# Search over biaxial strain in the plane normal to [111] for the target energy above the undeformed crystal of KZnF3 (cubic perovskite)

The goal is the biaxial strain in the plane normal to [111] that brings the energy above the undeformed crystal of KZnF3 (cubic perovskite) to 4.0 meV/atom, with a tolerance of 0.3 meV/atom. The runs use PBEsol in the unnamed code. We can run calculations only at +0.5, +1, +1.5, +2 and +2.5 %.

We start at +0.5 % and obtain 0.3 meV/atom. The value so far is too low. Since the energy rises as the crystal is deformed further, the search moves to +1.5 %, which gives 2.4 meV/atom. Since the last step did not go far enough, the next run lies beyond it, at +2 %, and gives 4.2 meV/atom. That is within the tolerance, which ends the search after three runs.